The question here is which of 17 films with (010) faces that contain platinum reaches a density of states near the Fermi level of 0.63 states/eV per atom, within 0.03 states/eV per atom. Candidates are calculated one after the other with PBEsol, using VASP. The table below lists the mean nearest-neighbour distance of each candidate, taken from earlier calculations.

| candidate | crystal structure | film | mean nearest-neighbour distance (Å) |
|---|---|---|---|
| TaAl2Pt(010) | Pmc2_1 | 11.3 Å | 2.64 |
| Ti2CoPtSi2(010) | P2_1/m | 5.6 Å | 2.39 |
| InPtSn(010) | Pmmn | 9.1 Å | 2.71 |
| TiAl3NiPt(010) | Amm2 | 5.8 Å | 2.58 |
| PtSi(010) | Pnma | 10.8 Å | 2.38 |
| Ni3Pt2Si5(010) | – | 8 Å, Pt at the surface | 2.32 |
| Co3PdPt2O6(010) | C2/m | 12.7 Å | 1.89 |
| NiPtSi2(010) | – | 11 Å, Si at the surface | 2.33 |
| Pt2Mo(010) | Immm | 3.9 Å | 2.63 |
| YZrPt2(010) | Amm2 | 7.0 Å | 2.72 |
| PtIrSiGe(010) | P2_1/m | 3.6 Å | 2.36 |
| ZrPtSi2(010) | Pmc2_1 | 20.8 Å | 2.54 |
| NiPtSiGe(010) | P2_1/m | 7.1 Å | 2.31 |
| HfPtSi2(010) | Pmc2_1 | 6.8 Å | 2.50 |
| NiPtGe2(010) | P2_1/m | 3.6 Å | 2.41 |
| NbPt2(010) | Immm | 5.9 Å | 2.74 |
| Cu2Pt(010) | P2_1/m | 6.7 Å | 2.51 |

Within films with (010) faces that contain platinum, previous results show a link between the two properties: a larger mean nearest-neighbour distance mostly means a higher density of states near the Fermi level. The next candidate is chosen with this in mind. TaAl2Pt(010) is calculated first, with a result of 0.78 states/eV per atom. To bring the result down, the search picks a crystal with a smaller mean nearest-neighbour distance: Cu2Pt(010) (2.51 Å). It gives 0.50 states/eV per atom. A linear estimate from the last two results places the target near a mean nearest-neighbour distance of 2.57 Å. The closest remaining candidate is TiAl3NiPt(010), at 2.58 Å. It gives 0.62 states/eV per atom. It matches the target of 0.63 states/eV per atom, so the search ends here.